Which of 13 films that contain silicon has an ionisation energy of 6.61 eV, within 0.20 eV? The ionisation energy is calculated for one candidate at a time with PBE in VASP 6.6.1.

Earlier calculations provide the mean nearest-neighbour distance for every candidate, as given in the following table.

```
candidate,crystal structure,film,mean nearest-neighbour distance (Å)
ZnSiN2(11-20),R-3m,8.5 Å,1.8541
SiO2(100),P4_2/mnm,4.2 Å,1.7043
ZnAg2SiSe4(100),I-4,12.0 Å,2.3819
HfTiSi2C4(11-20),P3m1,6.5 Å,1.8943
SnSiO4(110),I4_1/amd,4.6 Å,1.7502
HfSiO4(110),F-43m,8.7 Å,1.6770
Si3F(111),–,"10 Å, H-capped, F at the surface",1.9952
SiSnC2(110),I-42d,8.4 Å,1.9308
Mg2SiSnN4(100),I-4,9.5 Å,1.8734
Si2N2O(110),Cmc2_1,9.4 Å,1.6611
MgSiSb2(010),Pna2_1,13.5 Å,2.6393
Zr2Pt2SiGe(11-20),R3m,4.4 Å,2.5462
SrCaSi(100),Pnma,8.1 Å,3.1166
```

For films that contain silicon, previous results indicate that the ionisation energy is mostly lower where the mean nearest-neighbour distance is larger. The choice of candidates is guided accordingly.

The first candidate is SiSnC2(110), with an ionisation energy of 5.02 eV. Being too low, the last result points to a smaller mean nearest-neighbour distance. Si2N2O(110), with 1.6611 Å, is calculated next and gives 6.67 eV. Since the value is sufficiently close to the target of 6.61 eV, this is the crystal that was being looked for. The search required two runs.